A crystal with a chosen mean nearest-neighbour distance among crystals that contain platinum

The task in this entry is to find, among 12 crystals that contain platinum, one whose mean nearest-neighbour distance is 2.520 Å within 0.030 Å. Each candidate is calculated separately with MACE-MPA-0 in MACE.

The mean atomic mass of each candidate is already known and is listed below.

| candidate | mean atomic mass (u) |
|---|---|
| La2Ag3Pt3 (Amm2) | 148 |
| Ni4Pt2Si3 (Amm2) | 79 |
| Fe3Ni2AgPt6 (C2/m) | 130 |
| Fe3CoNiPt (Amm2) | 80 |
| Fe3Co3PtW (P-4m2) | 90 |
| Pd3Pt3Si2 (Pmmm) | 120 |
| MgPtO2 (R-3m) | 63 |
| NiPtTe2 (P-3m1) | 127 |
| FeCoPt2 (Heusler) | 126 |
| Co4NiPt2 (C2/m) | 98 |
| La2PtGeO6 (R-3) | 64 |
| Co4PtGe (P-6m2) | 84 |

Earlier results for crystals that contain platinum show that those with a higher mean atomic mass mostly have a larger mean nearest-neighbour distance, and I use this to guide the choice.

1. I start with Ni4Pt2Si3 and obtain 2.336 Å.
2. Too low. I therefore pick Co4NiPt2, whose mean atomic mass is higher at 98 u, and obtain 2.503 Å.

This crystal fits 2.520 Å, and it ends the search after two runs.